This search concerns HfTeS (single layer). We want its mean nearest-neighbour distance to come to 2.6728 Å, within 0.0008 Å, by choosing the biaxial strain in its plane. Each setting is calculated with PBE in GPAW 26.7.0. The calculations can be done only at 0, +0.5, +1 and +2 %.

We start at 0 %. The result is 2.6687 Å.

The result so far is too low. We know that stretching a crystal usually moves its atoms apart. So the next run uses +0.5 %. It gives 2.6726 Å. The value lies within the tolerance. We stop after two runs.